### Selecting from films that contain gallium by ionisation energy

Among 8 films that contain gallium, we seek one with an ionisation energy of 6.6 eV (within 0.1 eV). Candidates are calculated singly, with HSE06@PBE in GPAW, until one meets this. The geometries were not relaxed with the method used here but beforehand with PBEsol.

For each candidate, the band gap is already known from previous calculations. These values are collected below.

| candidate | crystal structure | film | band gap (eV) |
|---|---|---|---|
| GaIn4AsP4(010) | Cm | 6.2 Å | 1.10 |
| GaNO4(100) | I-4 | 4.5 Å | 5.25 |
| Al2Ga2In2Sb3As3(100) | – | 8 Å, Sb at the surface | 0.93 |
| GaN(110) | zinc blende | 11.1 Å | 2.81 |
| Ga2AsP(11-20) | R3m | 7.8 Å | 1.71 |
| SrLaGaO4(100) | I4mm | 9.6 Å | 4.10 |
| NaLiGa2Te4(100) | I-4 | 16.9 Å | 2.27 |
| Ga5InAs6(10-10) | P31m | 18.2 Å | 1.45 |

Within films that contain gallium, earlier calculations suggest that a larger band gap usually comes with a higher ionisation energy. That tendency guides which candidate is tried next.

1. The search begins with GaNO4(100), for which the calculation gives 9.2 eV.
2. That is too high, so the next candidate is a crystal with a smaller band gap: GaN(110), whose band gap is 2.81 eV. It gives 6.6 eV.

This crystal meets the requirement, and the search is complete.